## A search among crystals that contain scandium for a prescribed mean nearest-neighbour distance

This search examines 11 crystals that contain scandium for a mean nearest-neighbour distance of 2.11 Å, with a tolerance of 0.02 Å. Each candidate is calculated individually with MACE-MPA-0, using MACE. The following table gives the known mean atomic mass for every candidate.

| candidate | structure | mean atomic mass (u) |
|---|---|---|
| LuScO3 | R-3 | 54 |
| ScZr3Si4 | Imm2 | 54 |
| LuSc2InN4 | P2/m | 54 |
| Sc2Al5BN8 | P3m1 | 22 |
| ScTa2VO8 | Imm2 | 49 |
| Na2ScTa2O8 | P4/mmm | 45 |
| Sc2TaVO8 | I-4 | 37 |
| Sc5B2N7 | C2/m | 25 |
| ScGaO3 | R32 | 33 |
| ScInN2 | Pmm2 | 47 |
| ScCoSi | Pnma | 44 |

In earlier results for crystals that contain scandium, the crystals with a higher mean atomic mass mostly also have a larger mean nearest-neighbour distance. The search makes use of this.

The first candidate is ScTa2VO8, with a calculated mean nearest-neighbour distance of 2.00 Å.

Since the result is too low, the search moves to a higher mean atomic mass. The candidate LuScO3, whose mean atomic mass is 54 u, gives 2.11 Å.

The search among the crystals is therefore complete, with this crystal meeting the target of 2.11 Å.